For Cu (fcc), the pressure is to reach 9.2 GPa, within 0.3 GPa. The biaxial strain in the plane normal to [111] needed for this is found with PBEsol calculations in the unnamed code. The available runs are limited to -4.77, -3.51, -3.29, -0.98 and +1.75 %.

The first setting is -4.77 %. It gives 14.4 GPa. The next run uses -3.29 % and gives 9.0 GPa. This choice follows from the last result, which was too high, and from the fact that stretching a crystal lowers the pressure in it. With this, the target is reached. Two runs were needed in total.